## Reaching a target mean nearest-neighbour distance in SiGe (wurtzite) by adjusting the biaxial strain in the (0001) plane

The question is at which biaxial strain in the (0001) plane the mean nearest-neighbour distance of SiGe (wurtzite) reaches 2.4096 Å, within 0.0010 Å. Calculations with PBEsol in VASP are used to answer it. No settings other than 0, +1, +2 and +3 % can be run.

At 0 %, the first calculation gives 2.3930 Å. The value so far is too low. It is known that stretching a crystal usually moves its atoms apart. The next run therefore uses +1 %, which gives 2.4099 Å. This lies within the tolerance of the target, and the search ends.